This search looks for the thickness of a film with (0001) faces that brings the mean nearest-neighbour distance of Lu (hcp) to 3.298 Å, with a tolerance of 0.005 Å, using PBE calculations run in VASP. We were able to run the calculations at 5.5, 10.9, 16.4 and 21.9 Å, and at no other settings.

At 21.9 Å, the starting point, the result is 3.389 Å. The starting setting was at one end of the range, and the value it produced is too high. This leaves only settings on one side to try. We therefore continue with 10.9 Å, which yields 3.370 Å. That moved in the right direction, though not far enough. Continuing to 5.5 Å gives 3.296 Å. Since this matches the target of 3.298 Å within the tolerance, no further runs are needed.